Among 10 crystals of space group I4mm, a crystal with a density of 5.254 g/cm³, within 0.200 g/cm³, was sought by calculating the density of one candidate after another with AM05 in SIESTA 5.4.2.

For all candidates, the mean atomic mass is known beforehand, as shown below.

| candidate | mean atomic mass (u) |
|---|---|
| KLi2CuO2 | 24.8 |
| Li2TlCuO2 | 52.3 |
| HfWO5 | 63.2 |
| HfWSi | 130.1 |
| BaGa3Pt | 108.3 |
| HfWS5 | 74.7 |
| SrHfCuO4 | 56.2 |
| TiSnPb2O6 | 67.7 |
| LaAl3Au | 83.4 |
| SrGa3Pt | 98.4 |

In earlier results for crystals of space group I4mm, the mean atomic mass and the density mostly rise together, and this relation guided which candidate came next.

The search begins with BaGa3Pt, which gives 8.385 g/cm³.

Too high a value calls for a lower mean atomic mass, so HfWS5, with 74.7 u, follows and gives 3.668 g/cm³.

The straight line connecting the two most recent results reaches the target at a mean atomic mass of about 86.0 u, so LaAl3Au, with 83.4 u, is calculated next. It gives 6.765 g/cm³.

The search ended without a match. Taken together, the results and the rule that guided the search place the sought crystal at a mean atomic mass between 74.7 u and 83.4 u, yet none of the remaining candidates falls within that interval. The closest value obtained was that of LaAl3Au, at 6.765 g/cm³.